# Finding the strain along [11-20] under uniaxial stress that gives SiO2 (P6_3/mmc) a chosen volume per atom

The question is: what strain along [11-20] under uniaxial stress brings the volume per atom of SiO2 (P6_3/mmc) to 17.136 Å³, to within 0.020 Å³? The calculations use Vashishta in LAMMPS. Only the following settings can be used in a run: -2.4, -1.2, 0, +1.2 and +2.4 %.

We start at +1.2 %. The result is 17.249 Å³. At this point the result is too high. It is known that stretching a crystal usually gives it more volume. Applying this, the next setting is -1.2 %, and the run gives 17.015 Å³. The linear estimate from the last two runs is about 0.0 %. At 0 %, the nearest available setting, the result is 17.144 Å³. This lies within the tolerance around the target, and the search is complete after three runs.